### Screening crystals that contain zinc for a target band gap

Calculations with mBJ in VASP 6.6.1 were made, one candidate at a time, to find which of 11 crystals that contain zinc reached a band gap of 0.6 eV, within 0.1 eV. These calculations were based on structures that had earlier been relaxed with PBEsol.

Each candidate's mean atomic mass was available in advance and is shown in the table below.

| candidate | mean atomic mass (u) |
|---|---|
| Zn4Te2SeS (Amm2) | 78.47 |
| Mg3ZnS3O (Amm2) | 31.31 |
| ZnHgTeS (P3m1) | 106.41 |
| HfZnSi2O7 (C2) | 37.46 |
| Ba2ZnTeO6 (Fm-3m) | 56.36 |
| MgZn2TeSe2 (P3m1) | 73.43 |
| MgZn3Hg2Te6 (Cm) | 115.60 |
| MgZn4O5 (I-4) | 36.58 |
| ZnCd2Se3 (I-4m2) | 87.85 |
| Mg3Zn2CdO6 (P3m1) | 34.34 |
| ZnBe3Te4 (R3m) | 75.35 |

Among crystals that contain zinc, earlier results had shown that a higher mean atomic mass was mostly accompanied by a smaller band gap. I used this to choose the next candidate. The search began with ZnBe3Te4, which gave 2.3 eV. This was too high, so a crystal with a higher mean atomic mass was tried next: ZnHgTeS, with a mean atomic mass of 106.41 u. It gave 0.7 eV. The search therefore ended with this crystal, which came within the tolerance of the target.